On the dependence of the volume per atom of MnAlGe (P4/nmm) on biaxial strain in the (001) plane

The question taken up next concerns MnAlGe (P4/nmm): which biaxial strain in the (001) plane gives it a volume per atom of 14.372 Å³, to within 0.020 Å³? It is settled by calculations with PBEsol in the unnamed plane-wave code. Calculations are available at -2.25, -1.5, -0.75 and 0 % and at no other settings.

The search opens with a run at −0.75 %, which gives 14.229 Å³.
With the current result too low, the next step follows from the fact that stretching a crystal usually gives it more volume. That step is 0 %, and its value is 14.380 Å³.
The target of 14.372 Å³ is thereby met within the tolerance, after two runs in all.
If the runs are interpolated, the setting for exactly 14.372 Å³ comes out at about −0.040 %.